## Searching among crystals of space group Pm-3m for a crystal with a given Young's modulus

I search 14 crystals of space group Pm-3m for a Young's modulus of 43.3 GPa, allowing 8.0 GPa. One candidate at a time, I compute the Young's modulus with MACE-MPA-0 in MACE.

Here is the mean nearest-neighbour distance of each candidate as known from earlier calculations.

```
candidate  mean nearest-neighbour distance (Å)
Sc3InN                                    2.42
Sc3InN4                                   2.28
Fe3NiN                                    2.03
NdB6                                      1.86
Sr3SiO                                    2.73
Sn                                        3.08
Na3IO                                     2.58
BaEu3O4                                   2.62
SbO                                       2.34
Na3TlTe3                                  3.17
Li3InB                                    2.35
Sc3GaN                                    2.37
Ta4C                                      2.33
Sc3AlN                                    2.39
```

Earlier results for crystals of space group Pm-3m show that those with a larger mean nearest-neighbour distance mostly have a lower Young's modulus. I use this to choose the next candidate. For Fe3NiN, my first candidate, I obtain 242.8 GPa. The result is above the target. Next I try Sr3SiO, whose mean nearest-neighbour distance is larger (2.73 Å), and obtain 84.5 GPa. Too high. I move to a larger mean nearest-neighbour distance and choose Sn (3.08 Å), which gives 43.4 GPa. That matches the target of 43.3 GPa within the tolerance, so I stop here.